Which of 14 films that contain aluminium has an electron affinity of 3.63 eV, within 0.06 eV? The electron affinity is calculated for one candidate at a time with r2SCAN in the unnamed plane-wave code.

Earlier calculations provide the mean nearest-neighbour distance of every candidate. The table shows them.

| candidate | crystal structure | film | mean nearest-neighbour distance (Å) |
|---|---|---|---|
| Al2O3(11-20) | R-3 | 4.8 Å | 1.74 |
| AlP(10-10) | wurtzite | 10.0 Å | 2.32 |
| ScAlMgO4(11-20) | R3m | 4.9 Å | 1.89 |
| Al2CS(11-20) | R3m | 13.8 Å | 2.01 |
| AlGa3As2P2(010) | Cm | 3.9 Å | 2.32 |
| Al6SbAs3P2(010) | Cm | 6.1 Å | 2.38 |
| Al3In3Sb2AsP3(10-10) | P31m | 6.3 Å | 2.48 |
| AlIn4Sb5(010) | Cm | 6.9 Å | 2.77 |
| Al5As2P3(010) | Imm2 | 9.8 Å | 2.37 |
| Al2In2PN3(010) | Cm | 5.3 Å | 1.96 |
| AlGa2InSb4(11-20) | R3m | 11.0 Å | 2.67 |
| AlGaSbP(11-20) | R3m | 8.3 Å | 2.42 |
| Al4GaP5(100) | Imm2 | 5.8 Å | 2.34 |
| Li3AlGa2Se3S3(010) | Cm | 16.5 Å | 2.41 |

The candidates are films that contain aluminium. In earlier results for such crystals, a larger mean nearest-neighbour distance mostly went with a larger electron affinity. This rule guides the search.

The search starts with AlP(10-10), whose electron affinity is 3.74 eV. Since this exceeds the target, the search moves to a smaller mean nearest-neighbour distance. Al2CS(11-20) has 2.01 Å and gives 3.64 eV. This crystal is the one sought. No further candidates need checking.